## Determination of the biaxial strain in its plane that yields a target work function in ZrSnSe4 (single layer)

The question addressed here is at which biaxial strain in its plane the work function of ZrSnSe4 (single layer) reaches 6.113 eV, within 0.005 eV. It is answered by r2SCAN calculations in GPAW 26.7.0. Runs can be performed at -1, -0.5, 0 and +0.5 % and at no other settings.

At 0 %, the first calculation yields 6.180 eV. This is too high, and a single run does not show in which direction to move. A second run is therefore made at +0.5 %, giving 6.220 eV. A linear estimate from the last two runs gives about −0.84 %. Since −1 % is the nearest available setting, it is used next, yielding 6.114 eV. The target, 6.113 eV, is thus reached within the tolerance after three runs.

A complete record of the runs described above, in the order in which they were made, is given in the following table.

\begin{tabular}{lr}
\hline
strain (\%) & work function (eV) \\
\hline
0 & 6.180 \\
0.5 & 6.220 \\
-1 & 6.114 \\
\hline
\end{tabular}